# Searching crystals of space group P-4m2 for a chosen density

We search among 12 crystals of space group P-4m2 for one with a density of 5.872 g/cm³. A difference of 0.100 g/cm³ is allowed. Each candidate is calculated in turn with PBE in VASP 6.6.1. Each candidate's mean atomic mass is known in advance. It is listed below.

```
candidate  mean atomic mass (u)
Ti3H2                      29.1
BeTe6                     110.7
Al3InAs4                   61.9
Ga2SiS                     49.9
Sc2AsSe                    61.0
Ga5InP6                    54.1
CdHg3Se4                  128.8
GaInBi2                   150.6
GaIn3As4                   89.2
HfTi2S4                    57.5
Ga3AsP2                    57.7
Ga3AlAs4                   67.0
```

Earlier results hold a useful hint for crystals of space group P-4m2. Those with a higher mean atomic mass tend to have a higher density. So the mean atomic mass guides the search.

The first candidate is Sc2AsSe. Its density comes out as 3.607 g/cm³. The result is too low. A crystal with a higher mean atomic mass should help. We choose GaInBi2, at 150.6 u, and get 6.788 g/cm³. Linear estimate puts the mean atomic mass at about 124.8 u, so CdHg3Se4 (128.8 u) is next. It gives 6.983 g/cm³. This goes against our guide. The result for CdHg3Se4 is further from the target. Clearly the mean atomic mass does not decide everything. The search goes on. Since the value is too high, the next candidate is GaIn3As4, with a lower mean atomic mass of 89.2 u. Its result is 5.254 g/cm³. The straight line through the last two results reaches the target at a mean atomic mass of about 103.4 u, and BeTe6 (110.7 u) is closest among those left. It gives 5.859 g/cm³. The result is close enough to 5.872 g/cm³, and the search stops here.